The aim of this experiment is to find the strain along [001] under uniaxial stress at which SiGeO4 (Cmmm) has a band gap of 5.16 eV, with a tolerance of 0.03 eV. The runs use G0W0@PBE in VASP 6.6.1. Structural relaxation was not part of these runs. It had been done before, with PBEsol. Within this protocol, a run can be made at each of -2, -1, 0, +1 and +2 %, and at no setting outside this list.

We begin at 0 %, which yields 5.37 eV.
The value is too high so far. To learn how it responds, the next run is at +2 %, giving 5.11 eV.
Since the results at 0 % and +2 % bracket the target, +1 % is chosen in between and yields 5.24 eV.
The target of 5.16 eV lies between the results for +1 % and +2 %, which are neighbouring settings, but neither result is within the tolerance. The closest is +2 %, with 5.11 eV. A straight line between the two results reaches the target at about +1.6 %.